## The shear modulus of crystals of space group R-3m and the search for a target value

This section describes a search among 11 crystals of space group R-3m for a shear modulus of 15.59 GPa, allowing 0.40 GPa. Candidates are calculated one at a time with r2SCAN+D3(BJ) in VASP 6.6.1. As a starting point, earlier calculations supply the volume per atom of each candidate, summarised below.

```json
[
  {"candidate": "La2GeCl2", "volume per atom (Å³)": 30.58},
  {"candidate": "Bi2Se2S", "volume per atom (Å³)": 27.97},
  {"candidate": "SnSe2", "volume per atom (Å³)": 26.27},
  {"candidate": "As3P", "volume per atom (Å³)": 20.50},
  {"candidate": "Sb2Te3", "volume per atom (Å³)": 32.68},
  {"candidate": "Sb4Se3", "volume per atom (Å³)": 28.27},
  {"candidate": "SnS2", "volume per atom (Å³)": 22.98},
  {"candidate": "InS", "volume per atom (Å³)": 26.48},
  {"candidate": "Sb2Se3", "volume per atom (Å³)": 27.00},
  {"candidate": "SnTe2", "volume per atom (Å³)": 31.86},
  {"candidate": "GaS", "volume per atom (Å³)": 21.51}
]
```

Earlier results for crystals of space group R-3m show that those with a larger volume per atom mostly have a lower shear modulus. We use this to guide the choice among the candidates.

For GaS, the first candidate, the calculation yields 25.25 GPa. Too high. Following the rule of thumb, we move to a larger volume per atom and calculate Sb4Se3 (28.27 Å³), which gives 21.45 GPa. Since the value is too high, we choose SnTe2, which has a larger volume per atom of 31.86 Å³. The calculation yields 11.91 GPa. A linear estimate based on the last two points places the target at a volume per atom of roughly 30.48 Å³. We therefore calculate La2GeCl2, whose volume per atom of 30.58 Å³ is closest, and obtain 15.32 GPa. Since the result falls within the tolerance, the search ends with this crystal.